The task was to find the biaxial strain in the (001) plane that brought the minimum direct gap of GaAgTeSe (Cc) to 0.303 eV, within 0.005 eV. Each run was a PW91 calculation done in GPAW 26.7.0. All structures had been relaxed with PBEsol before we ran the calculations described here. We could only run calculations at -2.4, -1.2, 0, +1.2 and +2.4 %, so we limited the search to these settings.

The first run, at 0 %, gave 0.275 eV. That was too low. To learn which way the value changed, we ran a second calculation at +1.2 %, which gave 0.253 eV.

We drew a straight line through the last two results. It crossed the target at about -1.5 %, so we ran the nearest available setting, -1.2 %, and got 0.300 eV. This met the target of 0.303 eV within the tolerance, so we stopped.